**Searching over the strain along [001] under uniaxial stress for a target transverse strain in In3Cu4Sn (Pmm2)**

The task is to find the strain along [001] under uniaxial stress at which In3Cu4Sn (Pmm2) has a transverse strain of 1.18 %, allowing a deviation of 0.10 %. To do so, we perform calculations with MACE-MPA-0 in MACE. Only the settings -2.4, -1.2, +1.2 and +2.4 % are available for the calculations.

The first run, at +2.4 %, gives −1.07 %.

The current value is too low. From physics we expect the following: a crystal that is stretched in one direction usually shrinks across it. Following this, we continue with +1.2 % and obtain −0.55 %.

Assuming a straight line through the two most recent points, we expect the target at about −2.8 %. The run at −2.4 %, the nearest available setting, gives 1.17 %.

Since this value is close enough to the target of 1.18 %, the search is complete. It took three runs.